This problem asks for the pressure that brings the lattice parameter a of SrCaSn2O6 (Fm-3m) to 8.01 Å, within 0.01 Å. Each run is a PBEsol calculation in VASP. The settings for which runs can be made are limited to 0, 2.5, 5 and 7.5 GPa. Values between or beyond these cannot be calculated.

Starting at 0 GPa, the calculation gives 8.09 Å. The result so far is too high, and since pressure usually shortens the lattice parameters, the setting 5 GPa is the appropriate next step. It gives 8.01 Å. This is within the tolerance, and the search ends here.